The target is a formation energy of -1.878 eV/atom, with a tolerance of 0.080 eV/atom. We compute candidates from 10 crystals that contain bismuth one after the other, using PBEsol in VASP 6.6.1.

Before the search starts, we list the mean nearest-neighbour distance of each candidate from earlier calculations.

```
candidate           mean nearest-neighbour distance (Å)
LaScAlBiO6 (R3)                                   2.027
AlGaBi2O6 (R3)                                    1.995
CaZn2BiP (Pmmm)                                   2.604
BiSbO4 (Cmmm)                                     2.054
Co2AuBiO4 (C2/m)                                  2.008
BaAgBi (P6_3/mmc)                                 3.109
NaBiTe2 (Fdd2)                                    3.029
CsZr2BiO6 (P4/mmm)                                2.227
BiSeCl (Pnma)                                     2.811
Ba4BiPSe (I4mm)                                   3.102
```

Earlier results indicate that, among crystals that contain bismuth, the formation energy is mostly higher when the mean nearest-neighbour distance is larger. We let this guide the search.

1. For NaBiTe2, the first candidate, we obtain a formation energy of -0.482 eV/atom.
2. This is too high, so we take a crystal with a smaller mean nearest-neighbour distance next: BiSbO4, whose mean nearest-neighbour distance is 2.054 Å. It gives -1.360 eV/atom.
3. To lower the result, we pick AlGaBi2O6, whose mean nearest-neighbour distance is smaller at 1.995 Å. The calculation gives -1.906 eV/atom.

The calculation for AlGaBi2O6 gives -1.906 eV/atom, which lies within the tolerance. The search ends after three runs.